Screening of crystals that contain magnesium for a target elastic constant C44

The task was to find which of 12 crystals that contain magnesium had an elastic constant C44 of 79.7 GPa, within 2.0 GPa. The elastic constant C44 was calculated with SevenNet-l3i5 in SevenNet for one candidate at a time.

Before the search, the formation energy of each candidate was collected from earlier calculations:

| candidate | formation energy (eV/atom) |
|---|---|
| MgGa3InCdO8 (R3m) | -1.8010 |
| MgZnCdSe3 (P3m1) | -0.8464 |
| MgCu2SiO4 (P-3m1) | -1.3883 |
| Mg4Zn3O7 (R-3m) | -2.0991 |
| MgZnCd2S4 (P3m1) | -0.8560 |
| Li4Mg2SnPb (R-3m) | -0.2854 |
| Mg2PbO4 (spinel) | -1.8942 |
| MgCo4Ge (P-6m2) | 0.0177 |
| CaMg2Bi2 (P-3m1) | -0.5211 |
| Mg2Zn5SeS6 (R3m) | -0.9474 |
| La2MgGeO6 (P4/mmm) | -2.7348 |
| YMg4NbO8 (I-4) | -2.6418 |

Since earlier results for crystals that contain magnesium mostly paired a higher formation energy with a lower elastic constant C44, this was used to decide which candidate to try.

The search began with MgZnCd2S4. Its elastic constant C44 came out as 15.3 GPa. To bring the value up, a candidate with a lower formation energy was needed. The choice was YMg4NbO8, at -2.6418 eV/atom, and its result was 33.6 GPa. The value was too low. The next candidate therefore had a lower formation energy: La2MgGeO6, with -2.7348 eV/atom, which gave 78.6 GPa. The result was within the tolerance, so this crystal was the one looked for.